Calculations with r2SCAN in VASP are used to find the biaxial strain in the (10-10) plane at which the in-plane stress of TiWC (P3m1) equals -9.83 GPa to within 1.00 GPa. No settings other than -2, -1, +1 and +2 % can be run.

A first run at +2 % gives a value of 9.02 GPa. The result so far is too high, and more stretching needs more tensile stress. On that basis the search continues with -1 %, which returns -5.09 GPa. A straight line through the two latest points meets the target near -2.0 %, so -2 % is chosen. Result: -10.51 GPa. This agrees with the target within tolerance, which ends the search.